# Finding the biaxial strain in the (11-20) plane at which AlGa2P3 (P3m1) reaches a given volume per atom

For AlGa2P3 (P3m1), the biaxial strain in the (11-20) plane is sought at which the volume per atom comes to 21.177 Å³ within 0.030 Å³. The runs use PBE in VASP. Calculations are available only at the following settings: -1, -0.5, 0, +0.5 and +1 %.

Starting at 0 %, the value comes out as 20.854 Å³.
The result is too low, and because stretching a crystal usually gives it more volume, the next setting is +0.5 %. It yields 21.009 Å³.
The last two runs, joined by a straight line, meet the target at about +1.04 %. The run at +1 %, the nearest available, gives 21.166 Å³.
The result meets the target of 21.177 Å³ within the tolerance, so no further run is needed. The search took three runs.